Which of 12 crystals of three elements has a band gap of 0.88 eV, within 0.10 eV? The band gap is calculated for one candidate at a time, with GLLB-SC in GPAW. The geometries come from an earlier relaxation with LDA.

For all candidates, the mean atomic mass is known in advance. The values are as follows.

```
candidate  structure  mean atomic mass (u)
Al2InAs3       I-4m2                  65.6
K2ICl           R-3m                  60.1
CaTiO3          P4mm                  27.2
Y3In5N8         Cmm2                  59.6
Zn5Hg3S8          Pm                  74.1
Ga3AsP2         P3m1                  57.7
ZnCd3S4        P-43m                  66.4
Al3AsP2         Imm2                  36.3
BaCa2As2       P-3m1                  73.5
ZnSnP2         I-42d                  61.5
In3AsP2         P3m1                  80.2
GaAlSb2          R3m                  85.1
```

Earlier results for crystals of three elements show that those with a higher mean atomic mass mostly have a smaller band gap. This trend guided the choice of candidates.

The first calculation, for Al3AsP2, gives 2.52 eV.

The result is too high. The next crystal, Ga3AsP2, has a higher mean atomic mass of 57.7 u. It yields 2.19 eV.

The result is above the target. So the next candidate has a higher mean atomic mass: BaCa2As2, at 73.5 u. It gives 2.91 eV.

For BaCa2As2, the value went the wrong way. So the mean atomic mass alone does not decide the result. The search goes on. Since the value lies above the target, I choose a crystal with a higher mean atomic mass. This is GaAlSb2 (85.1 u), which gives 0.89 eV.

The crystal meets the condition. The search took four runs.